Question: at which biaxial strain in the (001) plane does the in-plane stress of PbTiO3 (P4mm) reach -2.4 GPa, within 0.3 GPa? Calculations with r2SCAN in VASP are used to answer it. The available settings are restricted to -2, -1, +1 and +2 %.

Starting point: +1 %, with a result of 1.0 GPa. With the result too high, the search turns to the side indicated by physics: more stretching needs more tensile stress. Accordingly, -2 % is run next and returns -2.5 GPa. That lies within the tolerance, so no further run is needed. Total: two runs. Interpolation between the runs places an exact value of -2.4 GPa at about -1.91 %.